A value of the strain along [100] under uniaxial stress is looked for at which the effective electron mass of Se3Cl2 (P2_1/c) lies within 0.01 mₑ of 0.81 mₑ. The calculations are done in GPAW 26.7.0 with SCAN. The structures were not relaxed in these calculations. They had already been relaxed with r2SCAN+D3(BJ). Calculations can be run only at the following settings: -2.4, -1.2, 0, +1.2 and +2.4 %.

The first run is made at 0 %, and a value of 0.90 mₑ is obtained.

Since the value is too high and the right direction is not yet known, a second run is made at -1.2 %. This gives 0.85 mₑ.

If a straight line is drawn through the last two results, the target is reached at about -2.2 %. The run is made at the nearest available setting, -2.4 %, and gives 0.81 mₑ.

The required accuracy has been reached, and the search is finished with three runs.